Question: at which share of Rh replaced by Au does the linear thermal expansion coefficient at 300 K of MgRh (CsCl type) reach 15.57 ×10⁻⁶/K, within 0.40 ×10⁻⁶/K? Calculations with PET-OMAD-S in UPET answer it. Runs are possible only at 0, 25, 50 and 100 %.

The first run, at 25 %, gives 13.64 ×10⁻⁶/K. The value is too low. To learn which way it moves, we run at 100 % as well and obtain 21.18 ×10⁻⁶/K. A linear estimate places the target at about 44 %. Since 50 % is the nearest available setting, the next run uses it and gives 15.37 ×10⁻⁶/K. This meets the target of 15.57 ×10⁻⁶/K within the tolerance, and the search stops.